Among 11 crystals that contain hafnium, we looked for a density of 8.3 g/cm³ to within 0.2 g/cm³, calculating one candidate at a time with PBE in the unnamed plane-wave code. The table below gives the known mean atomic mass of each candidate.

```
candidate         structure  mean atomic mass (u)
CaHf2SnO6              Amm2                    61
HfW3O8                 P2/m                    72
MgHfAl2O6            P4/mmm                    35
ZrHf2NbO8               R3m                    56
Hf2FeAgO6                R3                    62
Hf3Si3N8               Imm2                    52
HfTiSi2Ge2             F222                    71
ZrHf2Pb3O9            P-3m1                    81
ZrHfTi2Ir4Si4            Pm                   104
Sr2HfTiO6            P4/mmm                    50
HfPtSi         half-Heusler                   134
```

Earlier results had shown that, for crystals that contain hafnium, the mean atomic mass and density mostly rise together, a higher mean atomic mass going with a higher density. This informed the choice.

1. First calculated was HfPtSi, with a density of 11.7 g/cm³.
2. This was too high, so a crystal with a lower mean atomic mass came next: ZrHf2Pb3O9, whose mean atomic mass is 81 u. It gave 9.2 g/cm³.
3. From a linear estimate through the last two results, the target lay near a mean atomic mass of 62 u. Of the candidates left, Hf2FeAgO6 came closest with 62 u. It gave 8.2 g/cm³.

That matched the target of 8.3 g/cm³, and no further crystals were checked.